## Screening crystals that contain zinc for a target effective electron mass

The goal was to identify which of 10 crystals that contain zinc has an effective electron mass of 0.21 mₑ to within 0.01 mₑ. For this purpose, the effective electron mass was calculated with PBEsol in GPAW, one candidate after another. Structural relaxation had been carried out separately with r2SCAN before the properties were computed.

For each candidate, the minimum direct gap obtained in earlier calculations is given in the table below.

| candidate | structure | minimum direct gap (eV) |
|---|---|---|
| Zn3BeS4 | P3m1 | 2.48 |
| MgZnHgTe3 | Cm | 0.70 |
| Zn3Cd5Se4S4 | Cm | 0.66 |
| ZnGaInTe4 | I-4 | 0.94 |
| Mg3ZnSe4 | P-43m | 2.01 |
| ZnS | P6_3mc | 2.04 |
| Zn2GeSn2O8 | C2/m | 1.23 |
| ZnBeHgTe3 | Cm | 0.85 |
| Zn6Se5S | Cm | 1.24 |
| ZnHgSnTe3 | Cm | 1.03 |

Among crystals that contain zinc, earlier results indicate that a larger minimum direct gap is mostly accompanied by a larger effective electron mass. This relation was used to select the next candidate.

The search started with MgZnHgTe3, whose effective electron mass comes out as 0.07 mₑ. The value falls short of the target, and we therefore selected Mg3ZnSe4, whose minimum direct gap of 2.01 eV is larger. Its calculation gives 0.16 mₑ. As the value lies below the target, the search continued with Zn3BeS4, which has a larger minimum direct gap of 2.48 eV and gives 0.20 mₑ. The crystal thus meets the target of 0.21 mₑ within the tolerance and is the one the search was aimed at.